Which of 10 crystals of space group Cm comes to an effective hole mass of 0.17 mₑ, within 0.02 mₑ, was determined through successive vdW-DF-cx calculations in SIESTA, one candidate per run. The candidates and their minimum direct gap, as known from earlier calculations, are set out below.

| candidate | minimum direct gap (eV) |
|---|---|
| GaAlN2 | 2.9 |
| Mg2ZnCdS4 | 2.2 |
| GaAlAs2 | 0.9 |
| Al8Sb3As5 | 0.8 |
| In4TeSeS2 | 0.5 |
| Mg2ZnHgTe4 | 1.1 |
| Mg2ZnCdSe4 | 1.5 |
| AlGa2SbAs2 | 0.4 |
| MgZn5O6 | 1.3 |
| GaAlP2 | 1.7 |

Among crystals of space group Cm, a larger minimum direct gap has in earlier results mostly gone with a larger effective hole mass, which served as a guide in choosing the next candidate. The first candidate is Mg2ZnHgTe4, whose effective hole mass comes out as 0.40 mₑ. This is too high, so a crystal with a smaller minimum direct gap is taken next: AlGa2SbAs2, with a minimum direct gap of 0.4 eV. It gives 0.08 mₑ. The straight line connecting the two most recent results reaches the target at a minimum direct gap of about 0.6 eV, so In4TeSeS2, with 0.5 eV, is calculated next. It gives 0.18 mₑ. Its result meets the target of 0.17 mₑ within the tolerance, which identifies it as the crystal sought.